Our target is a mean nearest-neighbour distance of 2.2477 Å for ZrHf5N6 (P2/m), within 0.0010 Å. We vary the biaxial strain in the (001) plane and calculate each setting with PET-OMat-S in UPET 0.3.1. We restrict the search to -1, 0, +1 and +2 %, since these are the only settings at which a run is possible.

A first calculation at 0 % gives 2.2543 Å.

So far the result is too high. We know that stretching a crystal usually moves its atoms apart. This points us to -1 %, and the run there gives 2.2472 Å. With this value inside the tolerance, the search is complete after two runs.